**Ti2NbWO8 (Imm2): tuning the volume per atom through the strain along [010] under uniaxial stress**

The target is a volume per atom of 10.98 Å³ for Ti2NbWO8 (Imm2), with a tolerance of 0.01 Å³. The setting to be varied is the strain along [010] under uniaxial stress. All runs use PET-MAD-S 1.6 in UPET. The choice of setting is limited. A run can be made at -1, 0, +1 and +2 % only.

The first setting is 0 %. It gives 11.00 Å³. So far the result is too high. It is known that stretching a crystal usually gives it more volume. The search therefore moves to -1 %. The value there is 10.95 Å³. No available setting meets the target. The results for -1 % and 0 % enclose 10.98 Å³, yet both fall outside the tolerance. Of these, 0 % comes nearest, with 11.00 Å³. Linear interpolation places the target at about -0.4 %.